**Searching for a wanted Young's modulus across crystals of three elements**

Among 11 crystals of three elements, we look for one whose Young's modulus comes to 104.11 GPa, allowing 7.00 GPa either way. We calculate the Young's modulus with PET-OMat-S in UPET, one crystal at a time. The table below lists the volume per atom of each candidate, known from earlier calculations.

| candidate | structure | volume per atom (Å³) |
|---|---|---|
| TaAlAs | C2 | 16.4 |
| MnFeCo | Cmmm | 11.4 |
| Ta3Si4As2 | C222 | 15.4 |
| Mg5Se2S3 | Cm | 24.6 |
| CoMoGe2 | P2_1 | 14.3 |
| VAu4O4 | I-42m | 15.8 |
| VPt2Si3 | Pmc2_1 | 14.5 |
| Hf2InN3 | Immm | 12.2 |
| Hf3C2N | Immm | 12.3 |
| Al6As5P | Cm | 23.1 |
| Co3Ni3Cu2 | P-4m2 | 11.1 |

Among crystals of three elements, a larger volume per atom mostly goes together with a lower Young's modulus, as earlier results show. This gives us a useful hint for choosing the next candidate.

First we take CoMoGe2, for which the Young's modulus is 178.11 GPa. The result is above the target. Moving to a larger volume per atom leads to TaAlAs, whose volume per atom is 16.4 Å³. The calculation gives 192.79 GPa. Here the rule of thumb fails: TaAlAs takes us away from the target. The volume per atom is a useful guide, but not the only thing that counts. We go on to the next step. To bring the value down, a crystal with a larger volume per atom is needed. Al6As5P, with a volume per atom of 23.1 Å³, gives 102.60 GPa. We can stop here: this crystal meets the target of 104.11 GPa.